This search covers 12 crystals of four elements. The goal is a minimum direct gap of 0.6 eV within 0.1 eV, and we calculate candidates one at a time using PBEsol in GPAW 26.7.0. From earlier calculations, the volume per atom is already known for every candidate:

```
candidate   structure  volume per atom (Å³)
Al4Sb2AsP       I-42m                 25.19
Sr6BiSbN2       Fm-3m                 27.48
K4MgAsP           R3m                 36.65
MgAg2SiTe4        I-4                 30.25
Al3InAs3P          Pm                 23.43
Ba2ZnMoO6       Fm-3m                 13.16
KLaTi2O6         Amm2                 11.82
LaVN2F2          Imma                 15.90
Mg2SiSnAs4        I-4                 25.41
BaTi2SnO6        Imm2                 12.71
KInBrCl          P4mm                 27.89
CsRbPb2F6      P4/mmm                 21.88
```

For crystals of four elements, earlier calculations suggest that the volume per atom and the minimum direct gap tend to move in opposite directions: a larger volume per atom mostly means a smaller minimum direct gap. That guides which candidate to try. Our first calculation is for CsRbPb2F6 and gives 2.6 eV. Being too high, this points towards a larger volume per atom. The candidate MgAg2SiTe4, with a volume per atom of 30.25 Å³, gives 0.8 eV. The result is too high, so the next volume per atom should be larger. K4MgAsP has 36.65 Å³. It gives 0.6 eV. That matches the target of 0.6 eV, and the search ends after three runs.